Looking through crystals that contain hafnium for a target mean nearest-neighbour distance

This search goes through 13 crystals that contain hafnium, calculating one mean nearest-neighbour distance at a time with BEEF-vdW in VASP 6.6.1, until one comes within 0.030 Å of 1.861 Å.

The following table shows the known mean atomic mass of each candidate.

| candidate | mean atomic mass (u) |
|---|---|
| HfTa3Si2 (Fmm2) | 129.58 |
| ZrHf2W3N6 (P3) | 90.31 |
| Hf2TaC3 (I4/mmm) | 95.66 |
| HfGe2SnO8 (I-4) | 47.54 |
| HfTiGe2O8 (I-4) | 41.63 |
| HfV2C3 (P-3m1) | 52.73 |
| HfV3N4 (I4/mmm) | 48.42 |
| HfNiSi2 (Pmn2_1) | 73.34 |
| HfMo3N4 (I4/mmm) | 65.30 |
| HfW2C3 (P-3m1) | 97.03 |
| HfPtSi (Pnma) | 133.89 |
| ZrHf2C3 (I4/mmm) | 80.71 |
| HfSiO4 (I4_1/amd) | 45.10 |

Among crystals that contain hafnium, earlier results suggest that the mean nearest-neighbour distance is mostly larger when the mean atomic mass is higher. The search makes use of this trend. A first calculation for HfMo3N4 gives 2.179 Å. That is too high. Moving to a lower mean atomic mass, we take HfTiGe2O8, whose mean atomic mass is 41.63 u. Its result is 1.843 Å. That is close enough to 1.861 Å, and the search among the crystals is complete.